### Target density of YNi4B (P6/mmm) and the corresponding strain along [11-20] under uniaxial stress

At what strain along [11-20] under uniaxial stress does YNi4B (P6/mmm) have a density of 7.680 g/cm³, within 0.007 g/cm³? This is determined by calculation, using PET-OMAD-S in UPET. For this study, calculations are possible at -1.5, 0, +1.5 and +3 % and at no other setting.

We began at 0 %, which gives 7.728 g/cm³. Because stretching a crystal usually lowers its density, a value that is too high points towards +3 %. That setting is run next and yields 7.627 g/cm³. On a linear estimate the target lies at roughly +1.4 %, so the next run was at +1.5 %. It gives 7.678 g/cm³. This meets the target of 7.680 g/cm³ within tolerance. The search is complete after three runs.